## Shear strain ε_xz needed for a chosen energy above the undeformed crystal in WSi2 (I4/mmm)

Which shear strain ε_xz brings the energy above the undeformed crystal of WSi2 (I4/mmm) to 2.2 meV/atom? We accept results within 0.6 meV/atom. Each run is done with the unnamed code at the PBEsol level. Runs are only possible at +0.29, +0.57, +0.86, +1.14, +1.43, +1.71 and +2 %.

Starting point: +1.14 %. This gives 4.5 meV/atom.

So far the result is too high. From physics, the energy rises as the crystal is deformed further. The next setting is chosen on the side this points to. +0.29 % gives 0.3 meV/atom.

The target lies between the results at +0.29 % and +1.14 %. So the next run is at +0.86 %, between them. It gives 2.6 meV/atom.

That is within the tolerance of the target. The search ends here.